# Selecting from crystals of three elements a crystal of given shear modulus

Calculations with SevenNet, using SevenNet-0, are performed candidate by candidate in order to find which of 9 crystals of three elements has a shear modulus of 22.2 GPa, within 2.0 GPa.

The volume per atom of every candidate is already known from previous calculations. The values are as follows.

```
candidate                  volume per atom (Å³)
CoAuSn8 (C222)                           24.603
Mn2FeCo (P4/mmm)                         11.244
Li3Al2Bi2 (C2/m)                         23.455
YTaO4 (Cmmm)                             13.696
GaCu6Sn (P-3m1)                          13.549
NaAgF3 (cubic perovskite)                16.415
ZrNbO4 (P-4m2)                           11.407
ZrHfMn (Imma)                            18.457
SrGeO3 (cubic perovskite)                11.494
```

The choice is guided by earlier results for crystals of three elements, in which the shear modulus is mostly lower where the volume per atom is larger.

The first candidate is SrGeO3, whose shear modulus comes out at 108.6 GPa. As the result exceeds the target, the next candidate should have a larger volume per atom. CoAuSn8, with 24.603 Å³, yields 9.4 GPa. Joining the last two results by a straight line suggests a volume per atom near 22.912 Å³. Among those left, Li3Al2Bi2 (23.455 Å³) is the nearest and gives 5.5 GPa. That Li3Al2Bi2 moves the result away from the target indicates that the volume per atom is only a partial guide. The search is continued. As the result falls short of the target, the next candidate should have a smaller volume per atom. ZrHfMn, with 18.457 Å³, yields 23.0 GPa. This is the crystal that was sought, and the search ends after four runs.